For AlPbH2O2F3 (P-1), we vary the biaxial strain in the (001) plane and calculate the minimum direct gap with PBE in ABINIT until it meets 4.737 eV, within 0.003 eV. We can run calculations only at -2.4, -1.2, 0, +1.2 and +2.4 %.

The search begins at +1.2 %, with a result of 4.730 eV. The value lies below the target. A single run gives no direction, so we try +2.4 % next and obtain 4.737 eV. The target of 4.737 eV is met within the tolerance, so no further run is needed.